## Films with (010) faces: locating a target ionisation energy

Given 9 films with (010) faces, we look for one whose ionisation energy equals 7.20 eV within 0.10 eV, calculating candidates one by one with LAK in VASP. The crystal structures were relaxed beforehand with PBEsol. The band gap of each candidate is known from earlier calculations and is listed below.

| candidate | crystal structure | film | band gap (eV) |
|---|---|---|---|
| CsHClF(010) | Ima2 | 6.9 Å | 5.79 |
| ScInN2(010) | – | 9 Å, Sc at the surface | 1.90 |
| HfO2(010) | P2_1/c | 10.3 Å | 2.02 |
| PbF2(010) | Pnma | 3.9 Å | 5.02 |
| ScAlN2(010) | C2/m | 7.6 Å | 1.14 |
| Sr2ICl3(010) | – | 13 Å, I at the surface | 4.21 |
| Ir2Se3(010) | Pbcn | 12.6 Å | 0.23 |
| SiGeO4(010) | Cmmm | 12.3 Å | 2.98 |
| Al2GaInP4(010) | Cm | 9.8 Å | 1.64 |

The choice is guided by a trend seen in earlier results for films with (010) faces: a larger band gap mostly comes with a higher ionisation energy.

1. We begin with Al2GaInP4(010) and obtain 5.90 eV.
2. The result falls short of the target. We therefore choose Sr2ICl3(010), whose band gap is larger (4.21 eV), and obtain 6.94 eV.
3. Linear estimate from the last two points: a band gap of about 4.85 eV. The closest remaining candidate is PbF2(010), at 5.02 eV, which gives 7.13 eV.

This crystal is the one sought, and the search ends.